At what biaxial strain in the (100) plane does Cd3HgTe3S (Pm) attain a density of 6.29 g/cm³, to within 0.01 g/cm³? Calculations with Stillinger-Weber in LAMMPS are used to answer this. Within this study, a crystal can be evaluated at -0.5, 0, +0.5 and +1 % only.

At +1 %, the initial calculation yields 6.21 g/cm³. The result up to this point is too low. Given that stretching a crystal usually lowers its density, the setting 0 % is examined next. It gives 6.29 g/cm³. This is within the tolerance around the target, and no further runs are needed. The search required two runs in total.